The search runs over 11 crystals of three elements. The target minimum direct gap is 1.23 eV, within 0.10 eV. One candidate at a time gets an HSE06 calculation in VASP 6.6.1. Before these calculations, the crystal structures had been relaxed. The method for that was r2SCAN. Before any run, we have the mean atomic mass of each candidate. It is listed below.

| candidate | mean atomic mass (u) |
|---|---|
| HfCdO3 (I4/mcm) | 67.8 |
| Rb4TeS (R-3m) | 83.6 |
| Ba2SeS (R-3m) | 96.4 |
| Ga5As4P (Imm2) | 67.9 |
| LaInO3 (Pnma) | 60.3 |
| GaAl3N4 (R-3m) | 25.8 |
| GaAlP2 (P3m1) | 39.7 |
| Sr2SeS (R-3m) | 71.6 |
| In5Sb3P2 (Imm2) | 100.1 |
| MgPb3S4 (R-3m) | 96.8 |
| TaAlO4 (P-4m2) | 45.3 |

We can lean on earlier results for crystals of three elements. In those, the minimum direct gap is mostly smaller where the mean atomic mass is higher. So we pick candidates with that in mind.

The search begins with GaAlP2. Its minimum direct gap is 2.49 eV. The value is above the target. Next comes a crystal with a higher mean atomic mass: LaInO3, at 60.3 u. Its result is 4.30 eV. With LaInO3, we got further from the target. The rule of thumb did not hold here. The mean atomic mass clearly is not the whole story. Since the result exceeds the target, we turn to a higher mean atomic mass and take In5Sb3P2, with 100.1 u, which gives 0.38 eV. Draw a straight line through the last two results. It puts the target at a mean atomic mass of about 91.5 u. Of the crystals left, Ba2SeS comes nearest, at 96.4 u. It gives 3.16 eV. Too high. We move to MgPb3S4, whose mean atomic mass is higher at 96.8 u. That gives 1.22 eV. This meets 1.23 eV within the tolerance. So the search has found its crystal.